Which of 10 crystals that contain arsenic has a minimum direct gap of 0.88 eV, within 0.07 eV? The minimum direct gap is calculated with r2SCAN+D3(BJ)-ATM in the unnamed plane-wave code, one candidate at a time. Geometries: relaxed earlier with PBE. Already available for all candidates is the mean atomic mass:

| candidate | structure | mean atomic mass (u) |
|---|---|---|
| Ga5As4P | R3m | 67.9 |
| Ga3As2P | Imm2 | 65.0 |
| Ca3BAsO3 | P6_3/mmc | 31.7 |
| Al2SbAs | P-4m2 | 62.7 |
| AlInAs2 | R3m | 72.9 |
| Al5GaAs6 | P31m | 54.5 |
| Sr3BAsO3 | P6_3/mmc | 49.6 |
| Al2Ga3AsP4 | R3m | 46.2 |
| Ba3BAsO3 | P6_3/mmc | 68.2 |
| B2SbAs | P-4m2 | 54.6 |

In earlier results for crystals that contain arsenic, the minimum direct gap is mostly smaller where the mean atomic mass is higher. This was taken as a guide for the search among crystals that contain arsenic.

The search begins with Sr3BAsO3, which gives 2.60 eV. To bring the value down, AlInAs2 is calculated (mean atomic mass 72.9 u, higher): 0.86 eV. This matches the target within the tolerance, and the search ends with this crystal.